This brief searches 12 crystals that contain aluminium for one whose volume per atom is 25.58 Å³, to within 0.50 Å³. Each candidate is calculated in turn with LDA, using GPAW 26.7.0.

The candidates and their known values of the mean atomic mass are given below.

```
candidate           mean atomic mass (u)
AlGaPN (P3m1)                       35.4
Al5Ni4Cu (P4/m)                     43.3
Al3NiRu2 (P-3m1)                    57.0
AlInAsP (P3m1)                      61.9
Al3Cu2Ir (P4/mmm)                   66.7
AlIn3As4 (Cm)                       83.9
Al4GaIn3As8 (Amm2)                  70.1
LaAlSi (I4_1md)                     64.7
Al2GaInO6 (R3)                      33.5
BaSrNbAlO6 (F-43m)                  44.1
CeAlGaCu3 (P2/m)                    71.2
Al4GaAs5 (Cm)                       55.2
```

Earlier results indicate that, for crystals that contain aluminium, the volume per atom is mostly larger where the mean atomic mass is higher. The choice of candidates follows this pattern.

1. We start with LaAlSi, which gives 21.79 Å³.
2. The value falls short of the target, so the next choice is Al4GaIn3As8, whose mean atomic mass is higher at 70.1 u. Its result is 24.03 Å³.
3. Next comes CeAlGaCu3, whose mean atomic mass of 71.2 u is closest to the linear estimate of 73.8 u. Its result is 15.28 Å³.
4. For CeAlGaCu3, the result moved away from the target. This shows that the mean atomic mass is not the whole story. The search goes on from here. Since the value is too low, we turn to AlIn3As4, with a higher mean atomic mass of 83.9 u. The result is 25.87 Å³.

The result is close enough to 25.58 Å³, so this crystal is the one the search was looking for.